The following runs, performed with PET-MAD-S 1.6 in UPET 0.3.1, seek the pressure that brings the density of Au4SnSb (R3) to 14.358 g/cm³, with a tolerance of 0.050 g/cm³. Calculations are available only at the following settings: 0, 2, 4, 6 and 8 GPa.

The first run, at 2 GPa, gives 14.098 g/cm³.

So far the result is too low. It is known that pressure raises the density. The search therefore moves to 4 GPa, which yields 14.351 g/cm³. This is close enough to the target of 14.358 g/cm³ to satisfy the tolerance. The search therefore ends, having required two runs.